We want the pressure at which MnTe (NiAs type) has a Fermi velocity of 3.038 ×10⁵ m/s, to within 0.040 ×10⁵ m/s. The runs below use PBEsol in FLEUR. For this question, the choice is limited to 0, 2, 4 and 6 GPa, since those are the only settings at which runs are possible.

A first calculation at 0 GPa returns 3.267 ×10⁵ m/s.

Starting from an extreme setting, the first result was too high. Settings on that side are exhausted by definition, so we move inward to 2 GPa. The result there is 3.035 ×10⁵ m/s.

That meets the target within the tolerance, which ends the search after two runs.